At which biaxial strain in the (100) plane does the in-plane stress of InB2N3 (Cmc2_1) reach 5.98 GPa, within 1.00 GPa? Calculations with r2SCAN in the unnamed code answer this. Runs can be made at -1.5, -0.75, +0.75 and +1.5 % only.

At -1.5 %, the first result is -11.65 GPa. The last result was too low. In general, more stretching needs more tensile stress. This led to +0.75 % as the next setting, with a result of 5.45 GPa. This is close enough to the target. The search took two runs in all.